Among 12 crystals that contain bismuth, we look for a density of 6.5 g/cm³ within 0.1 g/cm³. Candidates are run one after another with PBE+D3(BJ) in VASP. The candidates and their known mean atomic masses are as follows.

```
candidate      structure  mean atomic mass (u)
BiSbSe4            P-6m2                107.77
InBi2SbTe4Se2         Cm                132.29
BiSbBr6               R3                101.27
Al2BiPO8            P222                 35.16
AlBiAsP             P3m1                 85.46
InBiTe2S              Cm                122.21
Bi3Sb3Te4Se2        P3m1                138.38
BiSb3Te5S            R3m                124.43
Al2BiAs              R3m                 84.47
In2CuAu3SnBi2       P3m1                157.86
LiInBi7SbTe14         Pm                145.53
Cd3Bi2S2Cl8         C2/m                 73.53
```

Earlier results for crystals that contain bismuth show that those with a higher mean atomic mass mostly have a higher density. This guides the choice of candidates.

First up is BiSbBr6: 4.9 g/cm³. Too low. Moving to a higher mean atomic mass, we try InBi2SbTe4Se2 (132.29 u) and get 7.2 g/cm³. A linear estimate based on the last two results gives a mean atomic mass of about 122.85 u. Of the remaining crystals, InBiTe2S is closest at 122.21 u, and its result is 7.0 g/cm³. The linear estimate from the last two results is a mean atomic mass of about 97.01 u. BiSbSe4, with 107.77 u, is nearest among those left and gives 6.9 g/cm³. Of all the crystals tried in four runs, BiSbSe4 came closest, at 6.9 g/cm³. The results and the rule guiding the search point to a mean atomic mass between 101.27 u and 107.77 u for the wanted crystal, yet no untried candidate lies in that window, so the search stops without a match.